# Which biaxial strain in the (001) plane gives the target density for LaAlO3 (cubic perovskite)

To find out which biaxial strain in the (001) plane brought the density of LaAlO3 (cubic perovskite) to 6.697 g/cm³ (within 0.010 g/cm³), I did a series of calculations in Quantum ESPRESSO with LDA. The calculations could only be run at -0.8, 0, +0.8 and +1.6 %.

My first run was at 0 %. It gave 6.765 g/cm³. Since stretching a crystal usually lowers its density and the current value was too high, the next run went to +0.8 %. That run gave 6.696 g/cm³. Since that was close enough to 6.697 g/cm³, no further runs were needed.